Identification of a crystal with a specified band gap among crystals of space group Cm

For 12 crystals of space group Cm, the task is to find one whose band gap equals 1.27 eV within 0.10 eV, by calculating the band gap of single candidates in Quantum ESPRESSO with PBE+D3(BJ). Known values of the mean atomic mass for all candidates are given in the following table.

```
candidate	mean atomic mass (u)
GaInSeS	73.9
Ga4N3Cl3	42.7
Al3Ga2InSe4S2	59.6
AlAuBr2Cl2	75.8
GaCuI3Br	99.0
InBi2Sb3Te9	136.4
LiAlBr2Cl2	44.1
GeSnBi3SbTe8	140.1
AlGa2In3Se6	82.1
AlCuBr2Cl2	53.5
GaCuIBr3	83.3
AlAgBr2Cl2	60.9
```

In earlier results for crystals of space group Cm, the mean atomic mass and the band gap mostly move in opposite directions: a higher mean atomic mass goes with a smaller band gap. This trend is used in selecting the next candidate.

Starting with AlCuBr2Cl2, a value of 1.54 eV was obtained. Since the value was above the target, AlAgBr2Cl2 was tried next, with a higher mean atomic mass of 60.9 u. The result was 2.43 eV. The result for AlAgBr2Cl2 moved away from the target, contrary to the rule of thumb, so the mean atomic mass is evidently not the only factor. The search continues. To bring the value down, the search moved to a higher mean atomic mass: GaCuI3Br, with 99.0 u, gave 0.00 eV. Joining the last two results by a straight line, the target corresponds to a mean atomic mass of approximately 79.1 u. The calculation for AlGa2In3Se6, the nearest remaining candidate at 82.1 u, gave 0.93 eV. A linear estimate from the last two points places the target near a mean atomic mass of 75.9 u. The closest remaining candidate is AlAuBr2Cl2, at 75.8 u, which yielded 1.32 eV. With this result inside the tolerance, the search among the crystals was concluded after five runs.